Crystals of space group I-4m2: picking one by its maximum zone-centre phonon frequency without LO shift

Our task is to find, among 14 crystals of space group I-4m2, a crystal with a maximum zone-centre phonon frequency without LO shift of 201.7 cm⁻¹, within 10.0 cm⁻¹. Each candidate gets its own PET-OMat-S+D3(BJ) calculation in UPET.

Here is the volume per atom for each candidate, taken from earlier calculations.

| candidate | volume per atom (Å³) |
|---|---|
| Al2GaSbP2 | 22.926 |
| LaAlTe3 | 36.252 |
| ZrHfSe4 | 25.240 |
| Mg5TeSe4 | 27.197 |
| LaAlS3 | 25.462 |
| GaIn2Sb3 | 32.890 |
| Cd2HgS3 | 25.438 |
| LaAlSe3 | 29.171 |
| Zn3TeSe2 | 24.468 |
| Al2GaAsP2 | 21.036 |
| Ga3SbAs2 | 24.860 |
| CdHg4Te5 | 35.087 |
| Hg5TeSe4 | 30.626 |
| Al5As2P3 | 21.220 |

Among crystals of space group I-4m2, a larger volume per atom mostly goes with a lower maximum zone-centre phonon frequency without LO shift, judging by earlier results. That guides our choice here. We begin with CdHg4Te5 and get 147.3 cm⁻¹. That is too low, so we pick a crystal with a smaller volume per atom: GaIn2Sb3, at 32.890 Å³, which gives 200.7 cm⁻¹. With 200.7 cm⁻¹, GaIn2Sb3 meets the target of 201.7 cm⁻¹, and we stop.